### Searching crystals of space group P-6m2 for a given elastic constant C11

Among 13 crystals of space group P-6m2, one with an elastic constant C11 of 219.1 GPa, within 6.0 GPa, is wanted. Calculations with PET-OMat-S+D3(BJ) in UPET treat one candidate at a time.

The following table gives the volume per atom of the candidates. The values come from earlier calculations.

```
candidate,volume per atom (Å³)
GaInSe2,26.945
InSe,29.288
CsZnSb,35.806
Sr3Se2S,29.116
GaTlSeS,25.931
WMoO4,11.560
WMo3S8,17.520
GaInTeSe,29.452
AlInTe2,32.594
Ca3Se2S,24.550
Al2TeSe,27.502
LaLuO3,19.711
Ga2TeSe,27.195
```

Among crystals of space group P-6m2, a larger volume per atom has in earlier results mostly gone together with a lower elastic constant C11. The search draws on this tendency.

The first candidate is Sr3Se2S. Its elastic constant C11 comes out as 75.8 GPa. The next candidate, Ca3Se2S, has a smaller volume per atom of 24.550 Å³, since the last result was too low. It gives 94.9 GPa. This is too low, so a crystal with a smaller volume per atom comes next. It is WMo3S8, with a volume per atom of 17.520 Å³, and it gives 217.7 GPa. With this result the target is met within the tolerance. This crystal is the answer, and the search took three runs.